The aim is to find the biaxial strain in the (001) plane at which the volume per atom of Ba2CaB2O6 (C2/m) reaches 13.41 Å³, to within 0.02 Å³. Calculations with PBEsol in GPAW are used for this. Runs can be performed only at -3, -2, -1 and 0 %.

First run: 13.64 Å³ at 0 %.

-1 % is chosen next because the value is too high and stretching a crystal usually gives it more volume. It gives 13.52 Å³.

By a linear estimate the target lies at about -1.9 %. The nearest setting is -2 %, and it returns 13.41 Å³.

This is within the tolerance, so the search ends.